This page tracks a search through 12 crystals that contain gallium for a mean nearest-neighbour distance of 2.3421 Å within 0.0400 Å, with each candidate calculated separately in VASP 6.6.1 at the PBE+D3(BJ) level. The following table lists the mean atomic mass of all candidates, which is already available.

| candidate | structure | mean atomic mass (u) |
|---|---|---|
| Ga3PN2 | Amm2 | 44.7 |
| GaSbCl | P-3m1 | 75.6 |
| GaSbTeSe2 | C2/m | 95.4 |
| TaGaSe2S2 | Pm | 78.8 |
| GaBPN | R3m | 31.4 |
| Li2AlGaI8 | I-42m | 93.8 |
| GaSe | P6_3mc | 74.3 |
| GaSbTe2Se | R3m | 105.1 |
| GaBAsN | P-6m2 | 42.4 |
| Al2Ga2Te2SeS | P3m1 | 70.0 |
| Al2Ga5InS8 | P3m1 | 48.4 |
| GaAg | WC type | 88.8 |

To pick candidates, we rely on what earlier results for crystals that contain gallium show: those with a higher mean atomic mass mostly also have a larger mean nearest-neighbour distance.

1. The search begins with Li2AlGaI8, at 2.6747 Å.
2. That is too high, so a crystal with a lower mean atomic mass is next: Al2Ga2Te2SeS, whose mean atomic mass is 70.0 u. It gives 2.5144 Å.
3. Drawing a straight line through the two latest results suggests a mean atomic mass of roughly 44.4 u. The closest remaining crystal is Ga3PN2, at 44.7 u, which yields 2.0215 Å.
4. Below target. A candidate with a higher mean atomic mass is taken: Al2Ga5InS8, mean atomic mass = 48.4 u, giving 2.3586 Å.

This crystal therefore fulfils the search, which ends after four runs.